The task: find the pressure at which ScCu2 (I4/mmm) has a Fermi velocity of 5.47 ×10⁵ m/s, to within 0.01 ×10⁵ m/s. We compute with r2SCAN in GPAW 26.7.0. All structures were relaxed with PBEsol before these calculations. Only 0, 5, 10 and 15 GPa are available as settings for the runs.

We start at 0 GPa and obtain 5.39 ×10⁵ m/s.

The run at the extreme setting returns a value below the target. This leaves settings on one side only, and the next candidate there is 5 GPa. It yields 5.47 ×10⁵ m/s.

The result meets the target 5.47 ×10⁵ m/s within the tolerance, and we stop here after two runs.